Calculations with r2SCAN in the unnamed plane-wave code are used to find the biaxial strain in the (0001) plane at which the in-plane stress of CaPd5 (P6/mmm) comes to -3.650 GPa, within 0.300 GPa. Only the settings -1.6, -0.8, +0.8 and +1.6 % are available for runs.

The first run, at -0.8 %, gives -1.764 GPa. Here the value is too high, and more stretching needs more tensile stress. This points to -1.6 % as the next setting, which yields -3.713 GPa.

This is close enough to the target to fall within the tolerance, and the search finishes with two runs. Between the runs, the value would equal -3.650 GPa at roughly -1.574 %.